Calculations with HSE06@PBE in GPAW 26.7.0 are made, candidate by candidate, to find which of 9 crystals of three elements reaches a band gap of 1.4 eV within 0.1 eV. Structural relaxation had been carried out separately, with PBE, prior to these calculations. Each candidate is listed below with its known mean atomic mass.

| candidate | structure | mean atomic mass (u) |
|---|---|---|
| YAl3N4 | Pm | 28 |
| In2Si2O7 | C2/m | 36 |
| GeSnTe2 | Cm | 112 |
| BaMg2Sb2 | P-3m1 | 86 |
| NaLuS2 | R-3m | 66 |
| Cd3HgS4 | Cm | 83 |
| MgWO4 | P2/c | 45 |
| Zn2SeS | F-43m | 60 |
| Sr3GeSe | P3m1 | 83 |

A trend is known from earlier results for crystals of three elements: a higher mean atomic mass mostly goes with a smaller band gap. It is applied here to guide the choice.

The band gap of GeSnTe2, taken first, comes out as 0.7 eV. As the last value lies below the target, BaMg2Sb2, with a lower mean atomic mass of 86 u, follows. It yields 1.4 eV. The target of 1.4 eV is met, so this is the crystal that was looked for.